Which of these 11 crystals of 5 elements reaches a band gap of 0.741 eV? A miss of up to 0.090 eV is allowed. We compute the band gap of one candidate after another, using PBEsol in VASP. We start from the mean atomic mass, which is known for all candidates:

\begin{tabular}{lrr}
\hline
candidate & structure & mean atomic mass (u) \\
\hline
Al2Ga5InSb2P6 & Fmm2 & 59.2 \\
Cs2CdSnBr5Cl & Amm2 & 93.2 \\
AlGaIn2As3P & Pmm2 & 72.8 \\
AlGaNi2Cu2Ru2 & P4mm & 67.9 \\
SrLi2TaNbO7 & I4mm & 40.6 \\
KPH2SeO3 & Cm & 24.9 \\
CaZrTiPbO6 & P4mm & 48.2 \\
Rb2NaTi2AgO6 & C2 & 41.1 \\
MgZnCdHgS4 & P3 & 66.4 \\
In2CdSnAs3P & Cc & 89.6 \\
ZnAu2GeSe2S2 & Fmm2 & 94.3 \\
\hline
\end{tabular}

Among crystals of 5 elements, a higher mean atomic mass mostly goes with a smaller band gap. We use this to choose the next candidate.

1. CaZrTiPbO6 comes first. Its band gap is 1.971 eV.
2. The result is above the target. We move to AlGaNi2Cu2Ru2, with a higher mean atomic mass of 67.9 u. Its result is 0.000 eV.
3. A straight line through the last two results puts the target at a mean atomic mass of about 60.5 u. Of the candidates left, Al2Ga5InSb2P6 comes nearest, at 59.2 u, and it gave 0.620 eV.

The search ends here without a match. The results so far and the rule behind the search suggest that the wanted crystal should have a mean atomic mass between 48.2 u and 59.2 u. None of the untried candidates falls in that range. The closest result was that of Al2Ga5InSb2P6, at 0.620 eV.